## Tuning the band gap of KPH2SO3 (Cm) by biaxial strain in the (001) plane

Goal: find the biaxial strain in the (001) plane at which the band gap of KPH2SO3 (Cm) reaches 5.12 eV, within 0.01 eV. Calculated with LAK in VASP. We can compute at 0, +1, +2 and +3 % and at no other settings.

Run 1, at 0 %, gives 5.30 eV. The value from the first run was too high. That run was already at an end of the available settings. So the search moves to the one side left. Next is +1 %, with 5.22 eV.

From a straight line through the last two results: about +2.2 %. Nearest setting, +2 %, gives 5.13 eV. This meets the target of 5.12 eV. Done after three runs.

Here are the runs in the order they were done.

\begin{tabular}{lr}
\hline
strain (\%) & band gap (eV) \\
\hline
0 & 5.30 \\
1 & 5.22 \\
2 & 5.13 \\
\hline
\end{tabular}